The goal is to find which of 11 crystals that contain indium has a formation energy of -0.35 eV/atom, within 0.02 eV/atom. The formation energy is calculated with PBE in VASP, one candidate at a time. Each candidate has a known mean atomic mass. These values are given below.

| candidate | structure | mean atomic mass (u) |
|---|---|---|
| In6SiS | P-6m2 | 93.63 |
| In2AuSb2 | P-3m1 | 134.03 |
| InB2Sb3 | P3m1 | 83.62 |
| YIn5N6 | C2/m | 62.25 |
| LaIn6Fe2Ni | Pmmn | 99.82 |
| In2NiCu2Pd | P-6m2 | 86.97 |
| AlIn4N5 | R-3m | 55.63 |
| Al2In4AsP5 | Pm | 61.92 |
| GaInAsP | P-4m2 | 72.61 |
| ScAlGa2In4N8 | C2 | 48.92 |
| In2NiAg | F-43m | 99.05 |

Among crystals that contain indium, a higher mean atomic mass mostly goes with a higher formation energy. This is known from earlier results. It helps us choose the next candidate.

1. First, In2NiCu2Pd is calculated. The result is -0.10 eV/atom.
2. This result is too high. So the next candidate should have a lower mean atomic mass. I chose Al2In4AsP5, with a mean atomic mass of 61.92 u. It gives -0.34 eV/atom.

The target of -0.35 eV/atom is met within the tolerance. The search over crystals took two runs.